Sought: the uniaxial strain along z that gives TiO2 (rutile) a shortest interatomic distance of 1.952 Å, within 0.001 Å. All runs were made with PBE in the unnamed plane-wave code. No settings other than -3, -2.4, -1.2, -0.6 and 0 % were considered in the calculations.

At 0 %, the first run yields 1.958 Å. The next run used -0.6 %, which gave 1.952 Å. This setting was chosen on the side indicated by physics, since stretching a crystal usually moves its atoms apart and the preceding value was too high. The target 1.952 Å is thereby reached within the tolerance, and no further runs were made.